Identifying a crystal of suitable minimum direct gap among crystals that contain tin

This section searches 11 crystals that contain tin for a minimum direct gap of 0.751 eV, with a tolerance of 0.100 eV. Each candidate is calculated in turn with HSE06 using VASP. Before these calculations, all structures were relaxed with PBE.

For all candidates, the mean atomic mass is already available, as listed below.

```
candidate   structure  mean atomic mass (u)
CaY2SnS6        P-6m2                 52.90
BaSc2SnO6          R3                 44.19
SnSO            P2_13                 55.59
HfMn2SnO6          R3                 50.31
SrSnO3         I4/mcm                 50.87
ZrSnO4           Cmmm                 45.66
LaTaSn2O6        C2/m                 65.33
SiGeSnO6           P2                 35.05
SnPb4Te4Se       Imm2                153.69
RbNaSn2I6      P4/mmm                110.73
SnPb2Te2Se      P-3m1                144.55
```

Among crystals that contain tin, a higher mean atomic mass mostly goes with a smaller value of minimum direct gap, according to earlier results. The search makes use of this.

First, SrSnO3 is calculated, giving a minimum direct gap of 3.138 eV. The result lies above the target. The search therefore moves to RbNaSn2I6, whose mean atomic mass is higher at 110.73 u, and obtains 0.953 eV. Too high a value calls for a higher mean atomic mass, so SnPb2Te2Se (144.55 u) follows. It gives 0.778 eV. This is the crystal that was looked for, and the search ends.